Search among crystals of three elements for a target transverse speed of sound

Using PET-MAD-S 1.6 in UPET, we calculate the transverse speed of sound of 12 crystals of three elements one by one until one reaches 3.106 km/s within 0.100 km/s.

For guidance, the table gives the mean atomic mass of every candidate, already known.

| candidate | structure | mean atomic mass (u) |
|---|---|---|
| K4Se3S3 | P1 | 48.95 |
| ZrTi2N3 | P2/m | 38.16 |
| WMoC | P3m1 | 97.27 |
| Sr2HgPt | R3m | 142.73 |
| B2TeS2 | I4_1md | 42.67 |
| HfVN2 | P-6m2 | 64.36 |
| Ga2InP3 | I-4m2 | 57.86 |
| K6CdCl8 | Fm-3m | 42.04 |
| Pb2SeS | C2/m | 131.36 |
| Mg3Te2Se | C2/m | 67.85 |
| WPbO4 | I4_1/amd | 75.84 |
| HfTaAl4 | F-43m | 77.89 |

Earlier results for crystals of three elements show that those with a higher mean atomic mass mostly have a lower transverse speed of sound. This guides the choice.

1. B2TeS2 comes first and gives 3.947 km/s.
2. The result is above the target, so the next candidate has a higher mean atomic mass. Mg3Te2Se, at 67.85 u, gives 2.703 km/s.
3. A linear estimate from the last two results places the target near a mean atomic mass of 59.69 u. The closest remaining candidate is Ga2InP3, at 57.86 u, which gives 3.128 km/s.

This is the crystal that was looked for, and the search ends.